At what shear strain between [11-20] and [0001] does the mean nearest-neighbour distance of SbAs (R3m) reach 2.7223 Å within 0.0004 Å? Runs with r2SCAN in VASP 6.6.1 settle this. Calculations are available only at 0, +1.5, +3 and +4.5 %, so the answer must be chosen from these settings.

In the first run, at 0 %, the value obtained is 2.7292 Å.

The value from the first run, made at a limiting setting, exceeds the target. The search therefore continues on the only side left, where +1.5 % gives 2.7245 Å.

As the previous step helped but did not suffice, the setting is moved on to +4.5 %. The result is 2.7209 Å.

A linear estimate places the target at about +3.3 %. At +3 %, the nearest available setting, the result is 2.7231 Å.

Between the neighbouring settings +3 % and +4.5 % the result crosses 2.7223 Å, but no available setting lands within the tolerance. The closest is +3 %, at 2.7231 Å. A linear estimate puts the crossing at about +3.5 %.